Runs with PET-OMat-S in UPET 0.3.1 are used to find the share of S replaced by Se at which Li3SbS3 (R-3) reaches a mean nearest-neighbour distance of 2.6129 Å. A deviation of up to 0.0060 Å is accepted. The settings available for runs are 0, 16.7, 50, 83.3 and 100 %, and no others.

At 50 %, the first run yields 2.5025 Å. This lies below the target. A second run at 0 % should show which way to go. It yields 2.4855 Å. That step was in the wrong direction. A run on the other side, at 83.3 %, gives 2.5543 Å. Not far enough yet. Continuing in the same direction to 100 % gives 2.6120 Å. The tolerance is met, so the search ends. It took four runs in total.